At which biaxial strain in the (0001) plane does the in-plane stress of GaInAs2 (R3m) come to -1.232 GPa, within 0.300 GPa? This is determined below with PBEsol in VASP. The settings considered here are restricted to -2, -1, +1 and +2 %.

Starting at +2 %, the calculation gives 2.329 GPa. It is known that more stretching needs more tensile stress. With the current value too high, the calculation was therefore repeated at -1 %, which yielded -1.326 GPa. The result is therefore sufficiently close to the target of -1.232 GPa, and no further runs were needed. An exact value of -1.232 GPa would correspond, by interpolation between the runs, to roughly -0.92 %.